Finding the right pressure for a chosen minimum direct gap in ZnS (zinc blende)

We look for the pressure that gives ZnS (zinc blende) a minimum direct gap of 2.35 eV, within 0.01 eV. Each run is a WC calculation in GPAW. Runs were possible at a fixed set of settings only. These were 0, 1.5, 3, 4.5 and 6 GPa.

At 0 GPa, the calculation gives 2.06 eV. With 1.5 GPa, the value is 2.14 eV. This setting comes next because the first run, at one end of the range, gave a value that was too low. Only one side was left to try. A linear estimate from the last two results points to about 5.4 GPa. We run the closest setting, 6 GPa, and get 2.35 eV. That meets the target of 2.35 eV. The answer is 6 GPa, with 2.35 eV, found after three runs.